# Dependence of the Fermi velocity of CdO (CsCl type) on the pressure and choice of a working point

The aim of this experiment is to find the pressure at which CdO (CsCl type) has a Fermi velocity of 1.486 ×10⁵ m/s, with a tolerance of 0.004 ×10⁵ m/s. The runs use r2SCAN in VASP 6.6.1. Calculations are available only at the following settings: 0, 3, 6 and 12 GPa.

Starting at 0 GPa, the result is 1.462 ×10⁵ m/s.

The starting setting was the most extreme one available, and the value it produced was too low. It follows that the answer must lie among the settings on one side only. The next step therefore takes 3 GPa, with the result 1.486 ×10⁵ m/s.

With this the target of 1.486 ×10⁵ m/s is met within the tolerance, and the search is complete.